Tuning the density of Al2Ga3InN6 (Cm) by biaxial strain in the (001) plane

At which biaxial strain in the (001) plane does the density of Al2Ga3InN6 (Cm) reach 5.370 g/cm³, within 0.010 g/cm³? We answered this with calculations using SevenNet-0 in SevenNet. The available runs are restricted to -1.5, -0.75, 0, +0.75 and +1.5 %, and intermediate settings were not computed.

Starting at 0 %, we obtain 5.317 g/cm³. It is known that stretching a crystal usually lowers its density. As the value so far is too low, the search turned to −1.5 %, where the result was 5.429 g/cm³. By a linear estimate from the last two results the target lies near −0.71 %, so the next run was at −0.75 %, the closest available, giving 5.373 g/cm³. This is within the tolerance, which ends the search after three runs.

All of these runs are collected in the following table in the order in which they were carried out.

```
strain (%)  density (g/cm³)
0                     5.317
−1.5                  5.429
−0.75                 5.373
```